The aim is to find the pressure at which Si (Cmcm) has a lattice parameter b of 10.53 Å, to within 0.01 Å. Calculations were performed with PBE using the unnamed plane-wave code. The search is restricted to the computed settings, namely 0, 2, 4, 6 and 8 GPa.

The run at 0 GPa, the first of the series, gives 10.75 Å.

As pressure usually shortens the lattice parameters, and the value obtained so far was too high, the search continued with 4 GPa. The result was 10.62 Å.

A linear estimate from the last two results places the target near 6.8 GPa. The closest setting, 6 GPa, gives 10.57 Å.

A straight line through the last two runs reaches the target at about 7.6 GPa. The nearest available setting is 8 GPa, which gives 10.53 Å.

The search therefore ends, having required four runs in total.